At which pressure does the elastic constant C44 of Mg2Si (antifluorite) reach 44.7 GPa, within 0.5 GPa? We answer this with PET-OMAD-S calculations in UPET. The available settings are 0, 2, 4 and 6 GPa. No other settings can be run.

A first calculation at 0 GPa yields 40.4 GPa. The first run was at an end of the available range, and the result came out too low. This leaves settings on one side only. The next choice is 2 GPa, which gives 44.6 GPa. This value is within the tolerance of the target. The search took two runs in total.